This memo reports a search among 10 crystals that contain niobium for one with a formation energy of -1.937 eV/atom, to within 0.090 eV/atom. Candidates are calculated one after another with PBE using the unnamed plane-wave code.

For guidance, the table gives the already known mean atomic mass of every candidate.

```
candidate          mean atomic mass (u)
Sr4NbAlO8 (C2/m)                   42.7
TiTa2NbN4 (R3m)                    69.8
HfTa2Nb2N5 (R3m)                   79.6
TaNb3Bi2As2 (Cm)                  128.4
TiTa2Nb2N5 (R3m)                   66.6
NbRuO4 (I-4m2)                     43.0
Ba2NbRuO6 (Fm-3m)                  56.5
NbMo3O8 (P2/m)                     42.4
Nb3C2 (Pnma)                       60.5
Ta3Nb3Sb2 (Pmm2)                  133.1
```

Guided by earlier results for crystals that contain niobium, where a higher mean atomic mass mostly came with a higher formation energy, the search picks candidates accordingly.

A first calculation for Ta3Nb3Sb2 returns -0.191 eV/atom. With the result too high, the search moves to TiTa2Nb2N5, whose mean atomic mass is 66.6 u, a lower value. It yields -1.068 eV/atom. That is too high, so a crystal with a lower mean atomic mass is next: NbMo3O8, with a mean atomic mass of 42.4 u. It gives -1.931 eV/atom. Since this crystal fits, the search stops after three runs.